Among 11 crystals of four elements, we look for one with an effective electron mass of 0.198 mₑ, within 0.020 mₑ. Each candidate is calculated in turn with revTPSS in VASP. Before these calculations, the crystal structures had been relaxed with r2SCAN. Earlier calculations give the band gap of each candidate:

| candidate | structure | band gap (eV) |
|---|---|---|
| BaGaBO4 | Pnma | 3.9 |
| La3GeN3O2 | Fmm2 | 1.9 |
| Ba3HfTi2O9 | Cmmm | 2.2 |
| Ba3Hf2TiO9 | P-3m1 | 2.7 |
| Cd3SiGe2N6 | C2/m | 0.6 |
| YScIn2N4 | C2/m | 1.8 |
| KCa4AsO3 | P-6m2 | 1.4 |
| ZnPb2Te2Se | P3m1 | 0.6 |
| Mg2SiH2O5 | Imm2 | 4.7 |
| Sc2AlIn2N5 | R-3m | 1.4 |
| Zn3CdSe3S | R3m | 1.3 |

Earlier results for crystals of four elements show that those with a larger band gap mostly have a larger effective electron mass. This guides the choice among the candidates. For Cd3SiGe2N6, calculated first, the result is 0.128 mₑ. To raise the result, we choose Zn3CdSe3S, whose band gap of 1.3 eV is larger. The calculation gives 0.114 mₑ. For Zn3CdSe3S the value went the wrong way, although the rule of thumb suggested otherwise. The band gap alone does not decide the outcome. Since the value falls short of the target, YScIn2N4 follows, with a larger band gap of 1.8 eV. It yields 0.187 mₑ. With a value this close to the target of 0.198 mₑ, this crystal is the answer, found after three runs.